The aim here is to find the pressure at which the density of RuMoTe2Se2 (P2/m) reaches 7.822 g/cm³, within 0.020 g/cm³. This is done with calculations using PBE in GPAW. No settings other than 0, 1, 2 and 4 GPa can be used in the calculations.

The search starts at 0 GPa, where the result is 7.747 g/cm³. Because pressure raises the density, and the value at this point is too low, it makes sense to move to 2 GPa. This run gave 7.902 g/cm³. Drawing a straight line through the last two results puts the target at about 1.0 GPa. The closest available setting is 1 GPa, and there the value is 7.824 g/cm³. With this value inside the tolerance, the search is finished.

To make the steps easier to follow, every run described above is listed in the table below in the order it was made.

\begin{tabular}{lr}
\hline
pressure (GPa) & density (g/cm³) \\
\hline
0 & 7.747 \\
2 & 7.902 \\
1 & 7.824 \\
\hline
\end{tabular}